**A crystal with a wanted work function among single layers that contain chlorine**

Using VASP and PBEsol, the work function of 11 single layers that contain chlorine is calculated candidate by candidate until one reaches 6.380 eV within 0.060 eV. Before starting, we collect the mean nearest-neighbour distance of each candidate from earlier calculations in a table.

| candidate | mean nearest-neighbour distance (Å) |
|---|---|
| FeCl2 | 2.42 |
| TiCl3 | 2.40 |
| ZrHfSb2ICl | 2.72 |
| CoCl2 | 2.38 |
| MgFeI2BrCl | 2.61 |
| CrRuCl6 | 2.33 |
| Ta3Cl8 | 2.46 |
| MgFeBr3Cl | 2.54 |
| MgFeI3Cl | 2.65 |
| TiClO | 2.13 |
| CuCl2 | 2.26 |

Since earlier results for single layers that contain chlorine show that a larger mean nearest-neighbour distance mostly comes with a smaller work function, the mean nearest-neighbour distance serves as a guide. The first candidate is CrRuCl6, whose work function comes out as 5.999 eV. As the value falls short of the target, the next candidate should have a smaller mean nearest-neighbour distance. This is CuCl2, at 2.26 Å, which gives 6.362 eV. This is the crystal we were looking for, so the search ends.